**Finding the biaxial strain in the (11-20) plane that gives HfW2MoN4 (P-3m1) a chosen volume per atom**

The biaxial strain in the (11-20) plane is varied for HfW2MoN4 (P-3m1). The aim is a volume per atom of 10.422 Å³, with a tolerance of 0.020 Å³. VASP computes each run with PBEsol. Only the following settings can be computed: -1.2, 0, +1.2 and +2.4 %.

First run: at +2.4 %, the value is 10.600 Å³. The value so far is too high. We know that stretching a crystal usually gives it more volume. The next setting is therefore 0 %. It gives 10.274 Å³. The linear estimate from the last two runs is about +1.1 %. We run the nearest setting, +1.2 %. The result is 10.433 Å³. The result is close enough to 10.422 Å³. No further run is needed.

Below is the complete list of runs, in the order in which they were done.

| strain (%) | volume per atom (Å³) |
|---|---|
| 2.4 | 10.600 |
| 0 | 10.274 |
| 1.2 | 10.433 |